### Selecting from crystals with the antifluorite structure by maximum zone-centre phonon frequency without LO shift

The task is to find, among 17 crystals with the antifluorite structure, one whose maximum zone-centre phonon frequency without LO shift is 156 cm⁻¹ within 10 cm⁻¹. Calculations use PBEsol in Quantum ESPRESSO 7.5, one crystal at a time. Candidates and their bulk modulus, known from earlier calculations:

| candidate | bulk modulus (GPa) |
|---|---|
| Be2Ge | 98.19 |
| Be2C | 207.30 |
| Cu2C | 205.95 |
| Li2Se | 35.59 |
| Mg2Si | 56.08 |
| Ru2P | 271.30 |
| Hg2Ge | 54.85 |
| Na2O | 48.66 |
| Ca2Pb | 30.87 |
| Na2Te | 20.21 |
| In2Sn | 42.70 |
| Mg2C | 95.00 |
| Ca2Si | 38.98 |
| Al2Ru | 134.55 |
| In2Pd | 92.17 |
| Ga2Pt | 130.55 |
| Ir2P | 306.41 |

Among crystals with the antifluorite structure, a higher bulk modulus has mostly gone with a higher maximum zone-centre phonon frequency without LO shift in earlier results, and the choice follows this.

The search starts with Mg2Si, which gives 281 cm⁻¹. The result exceeds the target, so the search moves to a lower bulk modulus: Na2Te (20.21 GPa) yields 156 cm⁻¹. This crystal is the one looked for, found after two runs.